Setting the mean nearest-neighbour distance of SiGeN2O (P2_1) by varying the thickness of a film with (100) faces

At which thickness of a film with (100) faces does the mean nearest-neighbour distance of SiGeN2O (P2_1) come to 1.6656 Å, within 0.0020 Å? This question is answered here with MACE-MPA-0 calculations in MACE. Only the settings 4.8, 9.6, 14.4 and 19.2 Å were available for the runs.

A first run was made at 14.4 Å and gave 1.6961 Å. Since the value is too high and a single run cannot tell which direction to move in, a second run at 19.2 Å was needed, and it gives 1.6986 Å. The previous step went the wrong way, and so the next run at 9.6 Å, on the other side, gives 1.6909 Å. The previous step went the right way without getting far enough, and so the next run at 4.8 Å, further on, gives 1.6645 Å. That is within the tolerance, so this run concluded the search.

To give a complete picture, the runs are set out below in the same order in which they were made.

| thickness (Å) | mean nearest-neighbour distance (Å) |
|---|---|
| 14.4 | 1.6961 |
| 19.2 | 1.6986 |
| 9.6 | 1.6909 |
| 4.8 | 1.6645 |